Formation energy across crystals that contain niobium: searching for a target value

Out of 11 crystals that contain niobium, the goal is one with a formation energy of −0.2890 eV/atom, within 0.0400 eV/atom. Candidates are calculated one after another with PBE in GPAW.

Here are the mean nearest-neighbour distances of the candidates, taken from calculations done before:

```
candidate	mean nearest-neighbour distance (Å)
TiNb2Al (P4/mmm)	2.822
TaNb4CN4 (P-6m2)	2.224
Ta2Nb4AsP5 (Cm)	2.546
Ta3NbSi4 (Pmm2)	2.670
TiNbO4 (P-4m2)	1.961
NbMo7 (Im-3m)	2.749
Ta3NbC4 (Pmmm)	2.232
Ta3NbIr4 (I4/mmm)	2.808
Ta3NbC4 (Pm-3m)	2.239
HfNbC2 (P4/mmm)	2.278
TaNbP2 (P4/mmm)	2.533
```

Earlier results for crystals that contain niobium show that those with a larger mean nearest-neighbour distance mostly have a higher formation energy. That is a useful guide when choosing the next candidate.

The calculation for NbMo7, the first candidate, gives −0.0496 eV/atom. We are above the target, so I chose Ta3NbSi4, which has a smaller mean nearest-neighbour distance (2.670 Å). The calculation gives −0.3037 eV/atom. So this crystal is the one, found after two runs.